### Selection of films with (001) faces that contain selenium by work function

The question considered here is which of 14 films with (001) faces that contain selenium has a work function of 4.91 eV, within 0.09 eV. The work function is calculated for one candidate at a time with PBE in VASP.

Previous calculations have established the mean nearest-neighbour distance of all candidates. The values are collected in the table that follows.

```
candidate          crystal structure                    film  mean nearest-neighbour distance (Å)
LaSe(001)                  rock salt                   9.2 Å                                 2.96
Pb3Se2S(001)                    Immm                   6.5 Å                                 2.97
CuSe2(001)                      Pnnm                   9.5 Å                                 2.41
LaGd2Se3(001)                      –  9 Å, Gd at the surface                                 2.92
ScSe(001)                  rock salt                  10.9 Å                                 2.72
NiAsSe(001)                    P2_13                   5.9 Å                                 2.37
PdTeSe(001)                     C2/m                   5.8 Å                                 2.55
PdSe2(001)                      Pa-3                  12.5 Å                                 2.48
Ga2In3Te3Se2(001)               C2/m                  13.5 Å                                 2.76
Sr3La3Se2I10(001)                  –  9 Å, Se at the surface                                 3.15
LaMn2Se3(001)                      –  9 Å, Mn at the surface                                 2.79
CdSe(001)                  rock salt                  14.3 Å                                 2.82
KFeSe2(001)                     C2/c                   7.8 Å                                 2.54
CoSe2(001)                      Pa-3                   8.8 Å                                 2.38
```

The selection is guided by a trend found earlier for films with (001) faces that contain selenium: those with a larger mean nearest-neighbour distance tend to have a smaller work function.

For CuSe2(001), the first candidate, the calculation yields 5.09 eV. Being too high, this result points to a crystal with a larger mean nearest-neighbour distance. The choice falls on PdSe2(001) (2.48 Å), which yields 4.93 eV. This crystal therefore meets the requirement, and the search ends.